Goal: a change in volume per atom of 2.299 % (tolerance 0.100 %) among 10 sodium-doped crystals. Method: PBE in VASP, one candidate per run.

The distance to the site's neighbours of each candidate is known from earlier calculations and is listed below.

| candidate | crystal structure | defect | mean distance to neighbours (Å) |
|---|---|---|---|
| HfTaNbC3 | P3m1 | Na-doped, cell of 24 atoms | 2.38 |
| Cu5Ag3O4 | P2/m | Na-doped, cell of 24 atoms | 2.16 |
| MgAl2O4 | spinel | Na-doped, cell of 28 atoms | 2.10 |
| BaCaNb2O6 | P4mm | Na-doped, cell of 40 atoms | 2.69 |
| CsKPtBr3Cl3 | R3m | Na-doped, cell of 36 atoms | 3.81 |
| CaLiIrH6 | F-43m | Na-doped, cell of 36 atoms | 2.56 |
| K2TaNbO6 | Fm-3m | Na-doped, cell of 30 atoms | 2.83 |
| BaCaF4 | R-3m | Na-doped, cell of 24 atoms | 2.61 |
| MgAlGaO4 | Imma | Na-doped, cell of 28 atoms | 2.13 |
| SrCa3Mg8 | P3m1 | Na-doped, cell of 36 atoms | 3.74 |

I guide the choice by a trend seen in earlier results for sodium-doped crystals: those with a larger distance to the site's neighbours mostly have a smaller change in volume per atom.

Starting candidate: Na-doped HfTaNbC3, result 0.281 %. The result is below the target. Next came Na-doped MgAl2O4, with a smaller distance to the site's neighbours of 2.10 Å, which gave 2.291 %. This is the crystal the search was meant to find, and no further candidates need checking.